The task is to find the biaxial strain in the (0001) plane at which Si5PbN8 (R-3m) has a strain normal to the plane of 0.52 %, to within 0.06 %. The strain normal to the plane is calculated with PBE in GPAW. Only the settings -1.5, -0.75, +0.75 and +1.5 % are available for the runs, so the answer has to be one of these.

The search begins with a run at +0.75 %, which gives -0.28 %.

It is known that a crystal that is stretched in a plane usually gets thinner across it. Since the value so far is too low, this points the search toward -1.5 %, and that setting gives 0.56 %. The search is therefore complete after two runs, with the result within the tolerance.